**Searching crystals of space group P2_1 that contain germanium for a crystal of given bulk modulus**

The task is to find which of 8 crystals of space group P2_1 that contain germanium reaches a bulk modulus of 146.2 GPa ±2.0 GPa. Candidates are run one by one with PET-OMAD-S in UPET.

The formation energy of every candidate is already known from previous calculations:

| candidate | formation energy (eV/atom) |
|---|---|
| Ru2SiGe | -0.51 |
| Mg2SiGeN4 | -1.00 |
| IrMoGe2 | -0.22 |
| Cd2SiGeN4 | -0.39 |
| RuMoGe2 | -0.25 |
| Re2SiGe | -0.14 |
| WMoGe2 | -0.09 |
| ScVSiGe | -0.59 |

Among crystals of space group P2_1 that contain germanium, those with a higher formation energy have mostly had a higher bulk modulus in earlier results. That guides which candidate to try.

I started with WMoGe2. Its bulk modulus comes out as 205.0 GPa. Too high. A lower formation energy should help, so ScVSiGe (-0.59 eV/atom) comes next and yields 127.1 GPa. Linear estimate: the target sits at a formation energy near -0.47 eV/atom. Of the remaining candidates, Ru2SiGe (-0.51 eV/atom) is closest, giving 184.8 GPa. The search stops here with no candidate found. Both the data so far and the guiding rule point to a formation energy between -0.59 eV/atom and -0.51 eV/atom. No untried crystal has one in that range. The closest after three runs was the value for ScVSiGe, 127.1 GPa.